**Strain along [11-20] under uniaxial stress required for a target density in NbWTeS3 (P-6m2)**

Calculations with PBE+D3(BJ) in VASP determine the strain along [11-20] under uniaxial stress at which NbWTeS3 (P-6m2) has a density of 7.207 g/cm³, to within 0.005 g/cm³. Runs are available only at -2.4, -1.6, -0.8 and 0 %.

Starting at 0 %, the calculation gives 7.176 g/cm³. The result so far is too low, and stretching a crystal usually lowers its density. This points to −1.6 %, which gives 7.239 g/cm³.

The last two runs, joined by a straight line, put the target near −0.79 %. The run at −0.8 %, the closest setting available, gives 7.207 g/cm³. This meets the target of 7.207 g/cm³ within tolerance, so no further runs are needed.